We are looking among 10 crystals of space group I-4 that contain sulfur for one with a minimum direct gap of 2.48 eV, give or take 0.07 eV. Candidates are calculated one by one with r2SCAN in GPAW. Before these calculations, the structures were relaxed with a different method, PBEsol. For reference, the known values of mean atomic mass are:

| candidate | mean atomic mass (u) |
|---|---|
| BPS4 | 28.3 |
| InPS4 | 45.7 |
| LiZnPS4 | 33.1 |
| YPS4 | 41.4 |
| LaPS4 | 49.7 |
| Ga2HgS4 | 66.9 |
| CdGePbS4 | 74.4 |
| AlGaAg2S4 | 55.1 |
| MgAu2SnS4 | 83.1 |
| MgAg2SnS4 | 60.9 |

Earlier results for crystals of space group I-4 that contain sulfur show that a higher mean atomic mass mostly goes with a smaller minimum direct gap. We use that to guide the choice.

We start with MgAu2SnS4. Its minimum direct gap is 0.16 eV.

The result is below target, so a lower mean atomic mass is called for. YPS4 has 41.4 u and comes out at 2.51 eV.

The search is done, since this crystal is the match. Total: two runs.